The question here is which of 10 crystals of two elements has a density of 8.86 g/cm³, within 0.20 g/cm³. The density is calculated for one candidate at a time with PBE+D3(BJ) in GPAW 26.7.0.

Listed below is the mean atomic mass of each candidate, which is already known.

<table>
<tr><th>candidate</th><th>structure</th><th>mean atomic mass (u)</th></tr>
<tr><td>PtSb2</td><td>P-3m1</td><td>146.20</td></tr>
<tr><td>TiS2</td><td>Fd-3m</td><td>37.33</td></tr>
<tr><td>CdBr2</td><td>R-3m</td><td>90.74</td></tr>
<tr><td>TaSe2</td><td>P6_3mc</td><td>112.96</td></tr>
<tr><td>ZnO</td><td>wurtzite</td><td>40.69</td></tr>
<tr><td>KI3</td><td>I4/mmm</td><td>104.95</td></tr>
<tr><td>ZrBr4</td><td>P2/c</td><td>82.17</td></tr>
<tr><td>InN</td><td>wurtzite</td><td>64.41</td></tr>
<tr><td>PbO</td><td>Pmn2_1</td><td>111.60</td></tr>
<tr><td>HfO2</td><td>CdI2 type</td><td>70.16</td></tr>
</table>

As earlier results for crystals of two elements show, those with a higher mean atomic mass tend to have a higher density, which serves as a guide in choosing candidates.

First, InN is calculated, giving a density of 6.84 g/cm³. Since the value is too low, a crystal with a higher mean atomic mass is chosen next. This is CdBr2, with 90.74 u, and it gives 5.20 g/cm³. Against the rule of thumb, CdBr2 lands further from the target, which shows that mean atomic mass alone does not decide the outcome. The search goes on. Next comes PtSb2, chosen for its higher mean atomic mass of 146.20 u because the last result was too low, and it yields 10.60 g/cm³. Next comes TaSe2, chosen for its lower mean atomic mass of 112.96 u because the last result was too high, and it yields 8.94 g/cm³. This crystal is therefore the one that was sought.